Among 11 crystals that contain gallium, we look for one whose band gap equals 0.50 eV to within 0.10 eV. The band gap is calculated with PBEsol in SIESTA, one candidate after another. The starting point for these calculations was a set of structures already relaxed with r2SCAN.

As a guide, the following table gives the known mean atomic mass of each candidate.

| candidate | structure | mean atomic mass (u) |
|---|---|---|
| AlGa2N3 | Cmc2_1 | 35 |
| Al2GaBSb4 | Cm | 78 |
| Li2Ga | Cmcm | 28 |
| Mg4Ga2Ag2Se3S5 | P1 | 53 |
| LiGaO2 | Pna2_1 | 27 |
| Sc3GaN4 | C2/c | 33 |
| Ga4B3Sb7 | R3m | 83 |
| GaIn5P6 | P3m1 | 69 |
| AlGa3As3N | P3m1 | 59 |
| AlGa3P4 | R3m | 45 |
| GaCu3N | Pm-3m | 55 |

Within crystals that contain gallium, earlier results show that a smaller band gap is mostly found together with a higher mean atomic mass, and we let this guide the choice.

Our first choice is Al2GaBSb4, for which we obtain 0.18 eV. To raise the result, a candidate with a lower mean atomic mass is selected: GaIn5P6 (69 u), giving 0.49 eV. That falls within the tolerance, so the search ends here with this crystal after two runs.